A search over biaxial strain in the (0001) plane for the wanted density of SiO2 (P3_221)

Here is the question. At which biaxial strain in the (0001) plane does the density of SiO2 (P3_221) reach 2.52 g/cm³, within 0.01 g/cm³? We answer it with PBE calculations in VASP. There are runs at -2, -1, 0, +1 and +2 %. Those are the only settings we can use.

The search begins at -2 %, which gives 2.57 g/cm³. The value came out too high. What we know is that stretching a crystal usually lowers its density. So -1 % is the sensible next step. It gives 2.52 g/cm³. That is close enough to the target. The search took two runs.